The task is to find, among 10 crystals of three elements, a crystal with a median optical transition energy of 5.89 eV, within 0.20 eV. Candidates are calculated one at a time with PBEsol in GPAW 26.7.0.

Previously calculated values of band gap are as follows.

| candidate | structure | band gap (eV) |
|---|---|---|
| MgSiO3 | Cmcm | 4.9 |
| CuBSe2 | I-42d | 1.4 |
| Ba3SnO4 | Amm2 | 1.5 |
| BeGeP2 | I-42d | 0.7 |
| Zr3HfO8 | I-42m | 4.1 |
| Ba3P2S8 | P-3m1 | 1.7 |
| ScCuS2 | I-42d | 1.1 |
| Pb3Te2Se | I4/mmm | 0.3 |
| LaLuO3 | Pnma | 4.2 |
| ZnSnP2 | I-42d | 0.8 |

The choice of candidates follows a trend seen in earlier results for crystals of three elements, where a larger band gap mostly goes with a higher median optical transition energy. The calculation for ScCuS2, chosen first, gives a median optical transition energy of 3.54 eV. Too low. Moving to a larger band gap, the next candidate is Ba3P2S8 (1.7 eV), with a result of 5.98 eV. This crystal therefore meets the criterion, and the search stops after two runs.